## Screening of lanthanum-doped crystals that contain nitrogen for a specified change in volume per atom

Which of the 8 lanthanum-doped crystals that contain nitrogen has a change in volume per atom of 0.910 %, within 0.200 %? To answer this, candidates were calculated one after another with PBEsol in the unnamed plane-wave code.

Earlier calculations provide the distance to the site's neighbours of each candidate. These are collected in the following table.

```
candidate  crystal structure                      defect  mean distance to neighbours (Å)
Hf3N4                  I-43d  La-doped, cell of 28 atoms                           2.4611
SrTaNO2                 C2/m  La-doped, cell of 40 atoms                           2.8062
YN                 rock salt  La-doped, cell of 54 atoms                           2.5103
Ba6NO3F2                C2/m  La-doped, cell of 36 atoms                           2.5529
MoN                   P6_3mc  La-doped, cell of 32 atoms                           2.3746
WN                   WC type  La-doped, cell of 36 atoms                           2.4022
AcN                 wurtzite  La-doped, cell of 36 atoms                           2.4358
YScInN3                 P3m1  La-doped, cell of 36 atoms                           2.4477
```

The selection relied on a trend seen in earlier results for lanthanum-doped crystals that contain nitrogen, in which a larger distance to the site's neighbours usually accompanies a smaller change in volume per atom.

The initial candidate was La-doped YScInN3, whose change in volume per atom came out at 1.512 %. To lower the value, a candidate with a larger distance to the site's neighbours was selected. La-doped YN, with 2.5103 Å, gave 1.011 %. As the value lies within the tolerance, this is the crystal sought, found after two runs.